# Selecting among crystals that contain indium by basal-plane lattice thermal conductivity at 300 K

Using PET-OMat-S in UPET, we calculate the basal-plane lattice thermal conductivity at 300 K of 12 crystals that contain indium one by one until we find a value within 3.00 W/(m K) of 22.70 W/(m K). From earlier calculations, the transverse speed of sound of each candidate is already known:

| candidate | structure | transverse speed of sound (km/s) |
|---|---|---|
| AlIn5Sb3As3 | P3m1 | 1.99 |
| AlIn2N3 | I-4m2 | 3.43 |
| AlIn2Sb2P | I-4m2 | 2.26 |
| Sc2InN3 | I4/mmm | 4.55 |
| GaIn2As3 | I-4m2 | 2.29 |
| Al2InAsP2 | I-4m2 | 3.26 |
| AlIn2AsP2 | I-4m2 | 2.77 |
| AlGa2In2Sb5 | I-4m2 | 2.09 |
| MgAlInO4 | R3m | 3.77 |
| InN | wurtzite | 2.89 |
| Ga2InN3 | P3m1 | 3.66 |
| Ga3InSb2As2 | P3m1 | 2.32 |

Earlier results for crystals that contain indium show that those with a higher transverse speed of sound mostly have a higher basal-plane lattice thermal conductivity at 300 K. We use this to guide the choice of the next candidate. Starting with AlIn2N3, we obtain 75.24 W/(m K). Since the value is too high, the next choice is AlGa2In2Sb5, whose transverse speed of sound of 2.09 km/s is lower. It yields 10.96 W/(m K). The last two results, joined by a straight line, indicate a transverse speed of sound of about 2.33 km/s. The next candidate is therefore Ga3InSb2As2, whose transverse speed of sound of 2.32 km/s is closest, and the calculation gives 14.28 W/(m K). According to a straight line through the two most recent results, the target corresponds to a transverse speed of sound of about 2.90 km/s. The candidate closest to this value is InN, with 2.89 km/s, and it produces 107.22 W/(m K). Too high. We move to a crystal with a lower transverse speed of sound, namely AlIn2AsP2 (2.77 km/s), which gives 20.38 W/(m K). That result is within the tolerance, so this crystal is the one sought.